### Finding the right biaxial strain in the (0001) plane for a target volume per atom of TiAs (P6_3/mmc)

We want to find the biaxial strain in the (0001) plane at which TiAs (P6_3/mmc) has a volume per atom of 17.829 Å³, to within 0.040 Å³. The calculations use PET-OMat-S in UPET 0.3.1. Calculations can be done at -2, -1, 0, +1 and +2 % and at no other settings.

Starting at 0 %, we obtain 17.456 Å³. So far the result is too low. We know that stretching a crystal usually gives it more volume. That points us to +2 %, and this run gives 17.833 Å³. This lands close enough to 17.829 Å³, and we stop.